The task is to find, among 12 crystals of space group R3m, one with a density of states at the Fermi level of 0.050 states/eV per atom within 0.010 states/eV per atom. Candidates are calculated one by one with r2SCAN in the unnamed plane-wave code. Earlier calculations give the mean nearest-neighbour distance of each candidate:

```
candidate   mean nearest-neighbour distance (Å)
Zn2Pb2As3P                                 2.52
GeSn2C                                     2.33
Al4GeC2                                    2.12
GePb2C                                     2.43
Mg2Pb2As3P                                 2.61
NbSiC2                                     1.96
Al4SiC2                                    2.12
Si2GeC                                     2.04
In2PN                                      2.27
Si9Pb                                      2.38
Be2Pb2As3P                                 2.40
Al4SnC2                                    2.15
```

The search is guided by a trend seen in earlier results for crystals of space group R3m: where the mean nearest-neighbour distance is larger, the density of states at the Fermi level is mostly lower. Starting with Al4SiC2, the result is 0.399 states/eV per atom. The value is too high. With a larger mean nearest-neighbour distance of 2.61 Å, Mg2Pb2As3P is next and gives 0.053 states/eV per atom. This crystal meets the target of 0.050 states/eV per atom within the tolerance and is the one that was looked for.